Objective: the biaxial strain in the (001) plane at which Th2BrN2Cl (P2_1/m) has a minimum direct gap of 2.909 eV, to within 0.020 eV. Method: r2SCAN as implemented in the unnamed code. Calculations are available only at the following settings: -3, -1.5, 0, +1.5 and +3 %.

The first setting, 0 %, yields 3.150 eV. The value exceeds the target, and the direction of change is not yet known. A run at +1.5 % gives 3.204 eV. The result moved further from the target, so the setting is reversed to −1.5 %, yielding 3.037 eV. The linear estimate is −3.8 %. The nearest setting, −3 %, is calculated next and gives 2.916 eV. This meets the target of 2.909 eV within tolerance, and the search stops.